## Which of the films with (111) faces that contain fluorine has the minimum direct gap we want

The question is which of 9 films with (111) faces that contain fluorine reaches a minimum direct gap of 1.4 eV, give or take 0.2 eV. Each candidate gets its own PBEsol calculation in GPAW.

Here is the mean nearest-neighbour distance of each candidate, from earlier calculations:

```
candidate      crystal structure                              film  mean nearest-neighbour distance (Å)
CaF2(111)               fluorite                            15.6 Å                                 2.34
SrF2(111)                      –            10 Å, F at the surface                                 2.48
Si4F(111)                      –  13 Å, H-capped, F at the surface                                 2.06
PbF2(111)               fluorite                             6.8 Å                                 2.40
Ge4F(111)                      –  13 Å, H-capped, F at the surface                                 2.18
Sr3Cl2F4(111)                  –           10 Å, Cl at the surface                                 2.57
SnF2(111)               fluorite                            10.0 Å                                 2.37
Si3F(111)                      –   9 Å, H-capped, F at the surface                                 1.99
CaClF(111)                     –             8 Å, F at the surface                                 2.78
```

In films with (111) faces that contain fluorine, the trend from earlier results is that the minimum direct gap is mostly larger where the mean nearest-neighbour distance is larger. We'll let that guide the choice. The first candidate is CaF2(111), which gives 7.1 eV. The value being too high, the search turns to Si3F(111), which has a smaller mean nearest-neighbour distance (1.99 Å). Its calculated value is 1.3 eV. So this is the crystal we were looking for.